Among 10 crystals of space group Pmm2 that contain nitrogen, a crystal is sought with a longitudinal speed of sound of 7.710 km/s, within a tolerance of 0.080 km/s. The longitudinal speed of sound of each candidate is calculated in turn with PBEsol, using VASP. The table below gives the mean atomic mass of every candidate, which is known in advance.

<table>
<tr><th>candidate</th><th>mean atomic mass (u)</th></tr>
<tr><td>ZrHfTi2N4</td><td>53</td></tr>
<tr><td>YScIn2N4</td><td>52</td></tr>
<tr><td>WMoN2</td><td>77</td></tr>
<tr><td>NbMoN2</td><td>54</td></tr>
<tr><td>TiNbN2</td><td>42</td></tr>
<tr><td>VWN2</td><td>66</td></tr>
<tr><td>TaMoN2</td><td>76</td></tr>
<tr><td>YSc2InN4</td><td>44</td></tr>
<tr><td>VMoN2</td><td>44</td></tr>
<tr><td>TiWN2</td><td>65</td></tr>
</table>

In earlier results for crystals of space group Pmm2 that contain nitrogen, the mean atomic mass and the longitudinal speed of sound mostly move in opposite directions, those with a higher mean atomic mass having a lower longitudinal speed of sound. This serves as a guide to the choice.

The first calculation, for ZrHfTi2N4, gives a longitudinal speed of sound of 7.621 km/s. Since the value falls short of the target, the next candidate should have a lower mean atomic mass. The choice falls on YScIn2N4 (52 u), which gives 6.756 km/s. With YScIn2N4, the result moves away from the target, in contrast to what the rule of thumb suggests. Since the mean atomic mass is clearly not decisive by itself, the search is continued. Being too low, this value points to a crystal with a lower mean atomic mass. TiNbN2, with 42 u, is calculated next and gives 8.902 km/s. To lower the result, the search moves to a higher mean atomic mass, selecting YSc2InN4 (44 u). The value obtained is 7.769 km/s. With this value, the crystal meets the target of 7.710 km/s and the search is complete after four runs.